To find the biaxial strain in the (0001) plane at which SrBiAsO6 (P312) has a density of 5.97 g/cm³, within 0.02 g/cm³, a series of r2SCAN+D3(BJ) calculations was run in the unnamed plane-wave code. Runs can be performed at -2.4, -1.2, 0, +1.2 and +2.4 %, and at no settings in between.

At +1.2 %, the first calculation gives a value of 6.06 g/cm³. At this point the result is too high. It is known that stretching a crystal usually lowers its density. This points the search toward +2.4 %, where the value is 5.98 g/cm³. Since this falls within the tolerance, the search is finished.